The task is to find, among 15 crystals that contain aluminium, a crystal with a density of 3.88 g/cm³, to within 0.30 g/cm³, calculating one candidate at a time with r2SCAN in VASP.

The table below gives the mean atomic mass, which we already have for each candidate.

| candidate | mean atomic mass (u) |
|---|---|
| AlInFe4B4 (Cmmm) | 40.8 |
| Al2TeS (Fmmm) | 53.4 |
| YSc3Al2N6 (P-3m1) | 30.1 |
| AlGa5Bi6 (Cm) | 135.8 |
| Hf2Ti2AlN3 (P6_3/mmc) | 65.2 |
| Al2HgTe4 (I-4) | 109.3 |
| Sc2AlN3 (C2/m) | 26.5 |
| ZnAlGaS4 (I-4) | 41.5 |
| GaAlAs2 (P-3m1) | 61.6 |
| Al4Sb3P (R3m) | 63.0 |
| Al2SbP (R3m) | 51.7 |
| Ti4AlSnC2 (P-6m2) | 45.1 |
| AlCuW (Imma) | 91.5 |
| ZnAl2SiN4 (Pm) | 25.4 |
| AlHg2 (I4/mmm) | 142.7 |

What guides the choice is a trend in earlier results for crystals that contain aluminium: where the mean atomic mass is higher, the density is mostly higher too.

The first calculation is for YSc3Al2N6, and the result is 4.59 g/cm³.

The value lies above the target. A crystal with a lower mean atomic mass should help, so ZnAl2SiN4 (25.4 u) is next, giving 4.07 g/cm³.

That settles it: this crystal is the one we were looking for.